For 14 crystals of space group R-3m, the bulk modulus is calculated successively with PET-OMAD-S in UPET 0.3.1 until one is found with a value of 124 GPa, within 9 GPa. For each candidate the volume per atom is known from prior calculations, as set out below.

| candidate | volume per atom (Å³) |
|---|---|
| VMo2B6 | 8.3 |
| Y4Se3 | 24.8 |
| Ti3V2N5 | 8.9 |
| YTlTe2 | 32.9 |
| Nb4CN3 | 10.7 |
| Hf2AlC | 16.3 |
| Hf3Si3N8 | 10.7 |
| ZrHf | 21.9 |
| Ca2PCl | 24.5 |
| V2AlC | 11.8 |
| AlCuTe2 | 21.7 |
| Mg2AlIn3S8 | 21.3 |
| Y2HfB6 | 11.1 |
| YTaC2 | 12.8 |

For crystals of space group R-3m, the bulk modulus has been found in most cases to decrease as the volume per atom increases, which informs the selection of the next candidate.

1. The first candidate is Nb4CN3, and its bulk modulus comes out at 285 GPa.
2. Since the value exceeds the target, the search turns to a crystal with a larger volume per atom, namely Ca2PCl (24.5 Å³). The result is 37 GPa.
3. A straight line through the last two results places the target at a volume per atom of about 19.7 Å³. Among the remaining candidates, Mg2AlIn3S8 comes nearest, with 21.3 Å³, and gives 70 GPa.
4. Joining the last two results by a straight line indicates a volume per atom of roughly 16.1 Å³ for the target. The nearest remaining candidate is Hf2AlC (16.3 Å³), which gives 123 GPa.

Accordingly, this is the crystal sought, and no further candidates need to be examined.